Screening crystals of 5 elements for a target effective electron mass

This search looked for a crystal among 13 crystals of 5 elements whose effective electron mass was 0.129 mₑ to within 0.020 mₑ. Each candidate was calculated separately with r2SCAN in VASP 6.6.1. Values of band gap for each candidate, taken from earlier calculations, were as follows.

```
candidate,band gap (eV)
Zn4Sn4Sb2AsP5 (P1),0.568
Mg3Sc2Al3InO12 (Cm),4.384
Mg3ZnBe2Cd2S8 (P2),3.204
Ba2SrSn4PbO12 (I4/mmm),1.881
Na2H3CO4F (P2_1/m),5.935
Cs2CdSeSO6 (R3m),3.820
BaNaTiBiO6 (F-43m),1.148
LuNbSiGeO8 (I-4m2),3.335
MgAlInTe2S2 (C2),1.901
MgZnCdTeSe2 (Cmc2_1),1.635
Zn2Cd2TeSe2S (P2),1.098
Li2HgSnSe3S (Cm),1.344
BaHfSnPbO6 (P4mm),3.192
```

Candidates were picked using a trend seen in earlier results for crystals of 5 elements, where those with a larger band gap mostly showed a larger effective electron mass.

Starting with Cs2CdSeSO6, the result was 0.662 mₑ. The result was above the target, so the next candidate had a smaller band gap. This was MgAlInTe2S2 (1.901 eV), which gave 0.277 mₑ. The last two results, joined by a straight line, suggested a band gap of about 1.163 eV. The next run was therefore for BaNaTiBiO6, at 1.148 eV, and gave 0.348 mₑ. BaNaTiBiO6 went against the expected trend, moving the result away from the target. Since band gap did not account for this alone, the search continued. Since the last result exceeded the target, Zn4Sn4Sb2AsP5 was tried next, as its band gap of 0.568 eV was smaller. It gave 0.062 mₑ. A straight line through the last two results put the target at a band gap of about 0.704 eV. Of the remaining candidates, Zn2Cd2TeSe2S came nearest, with 1.098 eV, and it gave 0.118 mₑ. This crystal was accepted as the one sought, which ended the search.